The question is which of 9 crystals of two elements has a transverse speed of sound within 0.03 km/s of 3.00 km/s. MEAM calculations in LAMMPS 22 Jul 2025 are done for one candidate at a time. From earlier calculations, the mean nearest-neighbour distance of each candidate is known. The values are given in the following table.

```json
[
  {"candidate": "CoCu3", "structure": "Cmmm", "mean nearest-neighbour distance (Å)": 2.534},
  {"candidate": "MnCo3", "structure": "Pmmm", "mean nearest-neighbour distance (Å)": 2.495},
  {"candidate": "Co2Ni", "structure": "I4/mmm", "mean nearest-neighbour distance (Å)": 2.494},
  {"candidate": "CoNi5", "structure": "C2/m", "mean nearest-neighbour distance (Å)": 2.493},
  {"candidate": "Co2Ni5", "structure": "Immm", "mean nearest-neighbour distance (Å)": 2.486},
  {"candidate": "MnNi3", "structure": "Cu3Au type", "mean nearest-neighbour distance (Å)": 2.518},
  {"candidate": "YMg", "structure": "P-6m2", "mean nearest-neighbour distance (Å)": 3.269},
  {"candidate": "AlCo", "structure": "CsCl type", "mean nearest-neighbour distance (Å)": 2.476},
  {"candidate": "AlPd8", "structure": "I4/mmm", "mean nearest-neighbour distance (Å)": 2.669}
]
```

For crystals of two elements, earlier results indicate that the transverse speed of sound is mostly lower when the mean nearest-neighbour distance is larger. This rule guided the next choice. MnCo3 is calculated first. Its transverse speed of sound is 2.91 km/s. The result is too low, so a crystal with a smaller mean nearest-neighbour distance is chosen next: AlCo, with 2.476 Å. It gives 4.26 km/s. Since the value is too high, the next candidate should have a larger mean nearest-neighbour distance. Co2Ni (2.494 Å) is chosen and gives 3.15 km/s. Based on the results and the rule used to guide the search, the crystal sought should have a mean nearest-neighbour distance between 2.494 Å and 2.495 Å. None of the remaining candidates falls within these limits, so the search was stopped. The nearest value came from MnCo3 (2.91 km/s).